Determination of the shear strain between [100] and [001] at which LiSi2N3 (Cmc2_1) attains a specified band gap

At which shear strain between [100] and [001] does the band gap of LiSi2N3 (Cmc2_1) come to 8.052 eV, to within 0.004 eV? This is answered here by GLLB-SC calculations using GPAW. The calculations were performed on structures previously relaxed at the LDA level. Only the settings 0, +1.12, +2.25 and +3.38 % can be used for runs.

Starting at 0 %, the calculation yields 8.111 eV. The first run was made at an extreme of the available settings, and the value obtained was too high. Only the settings on one side therefore remain, and +2.25 % is taken next. It gives 8.053 eV. The target of 8.052 eV is thus reached within the tolerance, and the search ends here.